Problem: from 13 crystals that contain indium, find a crystal with a Debye temperature of 453.67 K (tolerance 10.00 K). The Debye temperature is computed with PBE+D4 in CP2K for one candidate at a time.

Earlier calculations give the following values of volume per atom for the candidates.

```
candidate           volume per atom (Å³)
InP (wurtzite)                     25.77
In3SbAsP (Cm)                      29.70
InBPN (P3m1)                       13.83
InN (zinc blende)                  15.93
Al3InSb2As2 (Amm2)                 27.31
In2PN (Pmc2_1)                     20.39
InBi (Pmmn)                        29.68
In3AsP2 (I-4m2)                    26.74
InP (rock salt)                    20.61
InAs (Immm)                        23.03
In3SbP2 (P3m1)                     28.76
GaInN2 (P3m1)                      13.69
NaSrIn3P4 (P-43m)                  27.74
```

For crystals that contain indium, earlier results suggest that a larger volume per atom usually comes with a lower Debye temperature, so the choice follows that trend.

1. For InBi, chosen first, the result is 154.18 K.
2. Since the value falls short of the target, we turn to a crystal with a smaller volume per atom, GaInN2 (13.69 Å³). Its result is 454.94 K.

Since this value is within the tolerance of the target, the crystal is the one sought, found after two runs.